Target: a maximum zone-centre phonon frequency without LO shift of 156 cm⁻¹, within 20 cm⁻¹. Candidates: 14 crystals of three elements. Each is calculated in turn with PBEsol in the unnamed plane-wave code. The mean atomic mass of each candidate is already known:

\begin{tabular}{lrr}
\hline
candidate & structure & mean atomic mass (u) \\
\hline
In2AuPd2 & P3m1 & 128 \\
Li2PbO2 & P2\_12\_12\_1 & 51 \\
Sc3Al5N8 & Pm & 24 \\
WMoO6 & Amm2 & 47 \\
InAgS2 & I-42d & 72 \\
AlRu3W2 & P4/mmm & 116 \\
ScCrO3 & R3c & 29 \\
TaWSi4 & Cmmm & 80 \\
Ta2CdMo & Heusler & 143 \\
LaTaO4 & P2/c & 64 \\
HfTiGe2 & P4/mmm & 93 \\
Fe2CoPt5 & I4/mmm & 143 \\
AgAu2Sn & P-6m2 & 155 \\
TaNbAl2 & I4/mmm & 82 \\
\hline
\end{tabular}

For crystals of three elements, earlier results link a higher mean atomic mass to a lower maximum zone-centre phonon frequency without LO shift in most cases, which helps pick the next candidate.

Starting with AlRu3W2 gives 338 cm⁻¹. That is too high, so the next candidate has a higher mean atomic mass: Ta2CdMo, at 143 u. It gives 194 cm⁻¹. A straight line through the last two results puts the target at a mean atomic mass of about 150 u. AgAu2Sn comes nearest among those left, at 155 u, and gives 167 cm⁻¹. This is the crystal that was looked for, so the search ends.